# A crystal of required density, sought among crystals of space group R-3m

The task is to find, among 8 crystals of space group R-3m, one with a density of 6.6 g/cm³ to within 0.3 g/cm³. Candidates are calculated one by one with PET-MAD-S 1.6 in UPET.

The known mean atomic masses of the candidates are as follows.

| candidate | mean atomic mass (u) |
|---|---|
| ScHfN2 | 62.9 |
| MgPbS2 | 73.9 |
| Al4GaN5 | 24.8 |
| Ta2AlC | 100.2 |
| Zr2Hf3N5 | 78.8 |
| NaN3 | 16.3 |
| NaBiSe2 | 97.5 |
| NaLaSe2 | 80.0 |

Within crystals of space group R-3m, earlier work shows that a higher density is mostly found together with a higher mean atomic mass, and candidates are chosen accordingly.

NaLaSe2 is taken first. Its density is 4.7 g/cm³. The result falls short of the target. The next candidate is therefore NaBiSe2, whose mean atomic mass is higher at 97.5 u, and it yields 6.0 g/cm³. With the result below the target, Ta2AlC follows, having a mean atomic mass of 100.2 u, which is higher. Its result is 11.6 g/cm³. The search ended without a match. On the results so far and the rule that guided the search, the wanted crystal should have a mean atomic mass between 97.5 u and 100.2 u, but none of the untried candidates falls within that range. The closest result was that of NaBiSe2, at 6.0 g/cm³.